The aim is to identify one of 12 crystals that contain vanadium with a volume per atom of 12.5 Å³, accurate to 0.5 Å³, and PBEsol calculations in VASP are carried out candidate by candidate.

For all candidates the mean atomic mass is available in advance, as the following table shows.

```
candidate	mean atomic mass (u)
HfNb4VN6 (P3m1)	57.1
Ba2VMoO6 (P4/mmm)	51.8
Hf3VN4 (R-3m)	80.3
Ta3VSe10 (P-4)	98.8
TaVS5 (Amm2)	56.0
V12CdHgGe2 (Fm-3)	66.8
V3RuO8 (C2/m)	31.8
TaVSiGe (Pmm2)	83.2
TiTaVC3 (I4mm)	52.6
VBiO3 (P4mm)	61.6
TiV2WSi4 (Pmm2)	55.7
Sc4VN5 (R-3m)	30.1
```

The choice of candidates was guided by earlier results for crystals that contain vanadium, in which a higher mean atomic mass is mostly accompanied by a larger volume per atom.

The first candidate is Ta3VSe10, whose volume per atom comes out as 25.3 Å³. Because the last value is too high, TiTaVC3 is chosen next for its lower mean atomic mass of 52.6 u, yielding 10.0 Å³. A straight line through the last two results puts the target at a mean atomic mass of about 60.1 u. Of the remaining candidates, VBiO3 comes nearest with 61.6 u, and it gives 12.1 Å³. This value matches the target of 12.5 Å³ within the tolerance, so this crystal is the one sought.